### Locating the biaxial strain in the (001) plane at which Cu3Au5Sn8 (C2/m) attains a given in-plane stress

The aim here is to find the biaxial strain in the (001) plane for which Cu3Au5Sn8 (C2/m) has an in-plane stress of -1.55 GPa, within 0.10 GPa, using PBE calculations in the unnamed code. Runs are limited to -1.5, -0.75, +0.75 and +1.5 %, and no intermediate settings are available.

A first calculation is made at -0.75 % and gives -0.79 GPa.

Physically, more stretching needs more tensile stress. As the value so far is too high, the next run was made with -1.5 %, which yields -1.55 GPa.

This agrees with the target of -1.55 GPa within the tolerance, and the search ends after two runs.